Identifying crystals that contain tin with a target elastic constant C33

This study searches 12 crystals that contain tin for an elastic constant C33 of 28.32 GPa within 5.00 GPa. Each candidate is evaluated in turn with SevenNet-0 as implemented in SevenNet 0.13.0. For each candidate, the volume per atom is already available from earlier calculations and is reported below.

```
candidate           volume per atom (Å³)
Ba3Sn2O7 (I4/mmm)                  16.10
Si2Sn2Pb (R3m)                     30.72
Sn3TeSe2 (P-3m1)                   29.36
Ge5SnPb4 (I-4m2)                   33.09
NiAgSn2 (P-3m1)                    20.49
Sn2SeS (R-3m)                      26.43
Fe2SnPbO6 (P4/mmm)                 11.91
Si3SnC4 (R3m)                      12.56
Ge11Sn (P3m1)                      24.85
SrCa6Sn (P4/mmm)                   38.26
CeLuSn6 (P4/mmm)                   26.15
BaSn2PbO6 (P4/mmm)                 14.38
```

In the case of crystals that contain tin, earlier work shows that a larger volume per atom is largely associated with a lower elastic constant C33, and the search is steered accordingly. Si3SnC4 is calculated first and gives 65.39 GPa. The result is above the target, so Ba3Sn2O7, with a larger volume per atom of 16.10 Å³, is calculated next and gives 187.97 GPa. With Ba3Sn2O7, the result diverges from the target despite the rule of thumb, suggesting that factors other than the volume per atom also play a role. The search goes on. With the value too high, a larger volume per atom is sought, and Ge5SnPb4 (33.09 Å³) is selected. It returns 54.13 GPa. A linear estimate from the last two results suggests that the target corresponds to a volume per atom near 36.37 Å³. The nearest remaining candidate is SrCa6Sn, with 38.26 Å³, which yields 29.91 GPa. This crystal therefore meets the criterion of 28.32 GPa, and the search concludes after four runs.